Goal: among 10 point defects in crystals that contain silicon, find one with a substitution energy of 1.279 eV, within 0.050 eV. Substitution energy is calculated one candidate at a time with PET-OMAD-S in UPET.

Change in volume per atom of the candidates, from earlier calculations:

```
candidate	crystal structure	defect	change in volume (%)
TiVSiGe	Pm	Ga-doped, −0.8% biaxial strain in the (010) plane, cell of 24 atoms	0.1
Nb5Si3	P6_3/mcm	Al-doped, cell of 32 atoms	0.6
Si4GeC	P3m1	Al-doped, cell of 24 atoms	-0.5
HfTiSi4	F222	Ta-doped, cell of 36 atoms	-0.9
Ti3VSi8	C222	Hf-doped, cell of 24 atoms	2.0
Co3RhSi4	R3	Ir-doped, +1.6% biaxial strain in the (0001) plane, cell of 32 atoms	0.1
Si	diamond	As-doped, cell of 32 atoms	0.3
TiTa2Si2	P4/mbm	Al-doped, cell of 30 atoms	0.7
W2MoSi6	Fmmm	In-doped, cell of 27 atoms	2.5
Si7Sn	P-43m	Ga-doped, cell of 32 atoms	0.4
```

Guide for the selection: in earlier results for point defects in crystals that contain silicon, changes in volume per atom and substitution energies mostly rise together. The first crystal calculated is In-doped W2MoSi6, with a substitution energy of 2.262 eV. The result is above target, so Al-doped Nb5Si3, with a smaller change in volume per atom of 0.6 %, is next. It gives 1.276 eV. Target met. This crystal ends the search after two runs.